**Searching crystals of four elements for a target net spin moment per atom**

The aim is to find, among 12 crystals of four elements, one whose net spin moment per atom is 1.7 μB within 0.1 μB. Candidates are done one at a time, with PBEsol in VASP 6.6.1. The table below gives the mean nearest-neighbour distance of each candidate, taken from earlier calculations.

| candidate | structure | mean nearest-neighbour distance (Å) |
|---|---|---|
| LiMg14MnO16 | P4/mmm | 2.047 |
| EuZnCdPd | F-43m | 2.957 |
| KLiMnS2 | I-4m2 | 2.605 |
| Zr3HfCr2N6 | P-62m | 2.146 |
| Al2FeCo4Mo | R-3m | 2.443 |
| SrFeNO2 | P4/mmm | 2.026 |
| Sr2RuPbO6 | P4/mmm | 2.159 |
| K3Mo2Br10O | I4/mmm | 2.587 |
| Fe3CoNi4Pd4 | Pmm2 | 2.550 |
| CaFeClO2 | C2/m | 2.170 |
| Sr2HfMnO6 | P4/mmm | 2.087 |
| BaEuZr2O6 | P4/mmm | 2.247 |

In crystals of four elements, mean nearest-neighbour distance and net spin moment per atom mostly rise together, according to earlier results. So a larger mean nearest-neighbour distance points to a larger net spin moment per atom. This guides the choice.

The search starts with K3Mo2Br10O, whose net spin moment per atom is 0.2 μB. This is below the target. A candidate with a larger mean nearest-neighbour distance is needed, and EuZnCdPd (2.957 Å) is chosen. It gives 1.7 μB. This crystal is the one sought. No further candidates need checking.